Matching a given ionisation energy among films with (110) faces

Calculations with HSE06 in the unnamed plane-wave code are used to identify, among 15 films with (110) faces, a crystal with an ionisation energy of 8.596 eV, within 0.200 eV. Candidates are taken one at a time.

Earlier calculations give the following values of mean nearest-neighbour distance for the candidates.

| candidate | crystal structure | film | mean nearest-neighbour distance (Å) |
|---|---|---|---|
| Cs4TlCl5(110) | I4 | 15.1 Å | 3.304 |
| Bi2SeO6(110) | Ccce | 8.0 Å | 1.873 |
| CdSiP2(110) | I-42d | 6.0 Å | 2.279 |
| SnO2(110) | Pbcn | 3.7 Å | 1.956 |
| GaAlSb2(110) | I-42d | 17.4 Å | 2.653 |
| YTaO4(110) | C2/c | 9.5 Å | 1.949 |
| LaTaO4(110) | Cmc2_1 | 3.8 Å | 1.953 |
| AuSbTe(110) | C2/c | 12.6 Å | 2.696 |
| Mg2V2O7(110) | C2/m | 10.1 Å | 1.753 |
| ZrO2(110) | P2_1/c | 7.3 Å | 2.014 |
| AlWO4(110) | C2/m | 14.5 Å | 1.867 |
| MgHgTe2(110) | I-42d | 11.4 Å | 2.770 |
| GaAlAs2(110) | I-42d | 10.0 Å | 2.441 |
| NiMoO4(110) | Cmcm | 4.7 Å | 1.809 |
| SiO2(110) | rutile | 8.9 Å | 1.725 |

Previous results for films with (110) faces show mean nearest-neighbour distance and ionisation energy varying in opposite directions in most cases, those with a larger mean nearest-neighbour distance having a lower ionisation energy. This was used to direct the search. For the first candidate, Cs4TlCl5(110), the ionisation energy comes out as 5.669 eV. Since the result is too low, CdSiP2(110) is chosen next for its smaller mean nearest-neighbour distance of 2.279 Å. Its calculated value is 5.760 eV. To raise the result, a candidate with a smaller mean nearest-neighbour distance is selected: SiO2(110) (1.725 Å), giving 8.957 eV. A linear estimate based on the two most recent results suggests a mean nearest-neighbour distance near 1.788 Å. Calculated next is NiMoO4(110), the nearest remaining at 1.809 Å, giving 8.480 eV. Its value lies within the tolerance, and it is thus the crystal sought.